### Screening crystals that contain germanium by elastic constant C11

Task: among 16 crystals that contain germanium, find one with an elastic constant C11 of 78 GPa to within 10 GPa. Candidates are calculated one after another with MACE-MPA-0 in MACE. Earlier calculations give the volume per atom for all candidates, collected in this table.

| candidate | structure | volume per atom (Å³) |
|---|---|---|
| Ni4SiGe3 | R3 | 12.545 |
| ZnCo4Ge3 | R3 | 12.434 |
| Cu2SiGeO6 | R3 | 9.708 |
| Sr2TiGeO6 | Fm-3m | 11.759 |
| CdCu2GeO4 | P-3m1 | 13.521 |
| Ni3Ge | Cu3Au type | 11.435 |
| Ba3GeO | Pm-3m | 31.432 |
| VIrRuGe | P4mm | 13.847 |
| Al3Ge | P6_3/mmc | 17.016 |
| ZrTiGe | I4/mmm | 18.472 |
| Co3Pd3Si2Ge | P-6 | 12.933 |
| GeSnS2 | P4/mmm | 22.723 |
| HfNbSiGeO8 | I-4m2 | 11.333 |
| Hf3Ge3N8 | R-3m | 11.871 |
| Ti2InGe | P6_3/mmc | 19.184 |
| Si3Ge | P3m1 | 21.195 |

For crystals that contain germanium, past results show volume per atom and elastic constant C11 mostly moving in opposite directions: a larger volume per atom, a lower elastic constant C11. That steers the search.

Ni4SiGe3 goes first and gives 181 GPa. Too high, so we chose Al3Ge, with a larger volume per atom of 17.016 Å³. It gives 84 GPa. So this crystal is the one the search was after. Done after two runs.